### Setting the volume per atom of AlGa2InO6 (Cm) by biaxial strain in the (001) plane

The aim is to find the biaxial strain in the (001) plane at which AlGa2InO6 (Cm) has a volume per atom of 11.34 Å³ within 0.02 Å³, using SevenNet-l3i5 calculations in SevenNet 0.13.0. Runs are available only at -1.6, -0.8, 0, +0.8 and +1.6 %.

The search starts at 0 %, where the value is 11.57 Å³. The current value is too high, and stretching a crystal usually gives it more volume. This points to -0.8 % as the next setting. It gives 11.46 Å³. A linear estimate from the last two runs puts the target near -1.67 %. The closest setting available is -1.6 %, and it yields 11.35 Å³. The search is complete after three runs, since this value is within the tolerance.

The table below lists all runs described above in the order in which they were made.

```
strain (%)  volume per atom (Å³)
0                          11.57
-0.8                       11.46
-1.6                       11.35
```